This search covers 11 films with (100) faces that contain palladium. The target work function is 3.8 eV, with a tolerance of 0.1 eV. One candidate at a time is calculated with PBEsol, using the unnamed plane-wave code. The following table lists the mean nearest-neighbour distance of the candidates. Each value is taken from earlier calculations.

```
candidate           crystal structure                     film  mean nearest-neighbour distance (Å)
NiPdSi2(100)                   Pmn2_1                   10.2 Å                               2.2957
Ni5Pd(100)                          –   8 Å, Ni at the surface                               2.3902
Hf10Hg2Pd3(100)                     –   8 Å, Hg at the surface                               2.8408
Sr3Zn3Au11Pd4(100)                  –  11 Å, Pd at the surface                               2.7128
Hf10Au2Pd3(100)                     –   8 Å, Au at the surface                               2.8139
PdSe2(100)                       Pa-3                   12.6 Å                               2.4585
PdPtGe2(100)                   Pmn2_1                    7.3 Å                               2.4606
Hf2Pd(100)                     I4/mmm                    9.8 Å                               2.7735
Ta5Nb3Pd(100)                       –  10 Å, Nb at the surface                               2.7086
NiPd2IrGe2(100)                P4/nmm                    5.6 Å                               2.4102
ScZnPd(100)                      Cmcm                    6.4 Å                               2.6354
```

Earlier results for films with (100) faces that contain palladium show a pattern. Those with a larger mean nearest-neighbour distance mostly have a smaller work function. This guides our choice among them.

1. ScZnPd(100) is the first candidate. It gives a work function of 4.0 eV.
2. The result is too high. The search moves to a larger mean nearest-neighbour distance. The next candidate is Ta5Nb3Pd(100), at 2.7086 Å. It yields 3.8 eV.

The value meets the target of 3.8 eV. The search ends with this crystal.